# Matching a wanted electron affinity within a set of films with (100) faces that contain oxygen

The target is an electron affinity of 6.49 eV, within 0.10 eV, and the candidates are 10 films with (100) faces that contain oxygen. Calculations with revPBE in GPAW 26.7.0 are run for one of them at a time. The geometry of each crystal comes from an earlier relaxation with PBE. For each candidate the band gap is known from earlier calculations, and the values are as follows.

| candidate | crystal structure | film | band gap (eV) |
|---|---|---|---|
| HfO2(100) | P4_2/nmc | 3.6 Å | 3.9 |
| Ta2O5(100) | Pmmn | 9.7 Å | 2.1 |
| Al2O3(100) | C2/m | 17.4 Å | 4.3 |
| ZrO2(100) | P4_2/nmc | 3.6 Å | 3.6 |
| TiO2(100) | Pbcn | 9.2 Å | 2.4 |
| GeO2(100) | rutile | 15.6 Å | 1.7 |
| SiGeO4(100) | P-42_1m | 8.7 Å | 2.8 |
| YClO(100) | P4/nmm | 9.8 Å | 4.3 |
| Mg3ZnO4(100) | I4/mmm | 10.7 Å | 2.4 |
| MgSiO3(100) | C2/m | 18.8 Å | 4.5 |

In earlier results for films with (100) faces that contain oxygen, the band gap and the electron affinity mostly move in opposite directions: a larger band gap tends to come with a smaller electron affinity. This informs which candidate we take. The first candidate is ZrO2(100), and its electron affinity comes out as 2.49 eV. We are below the target, so we move to a smaller band gap and take GeO2(100) (1.7 eV). The result is 6.45 eV. With this crystal the target of 6.49 eV is met, and the search ends after two runs.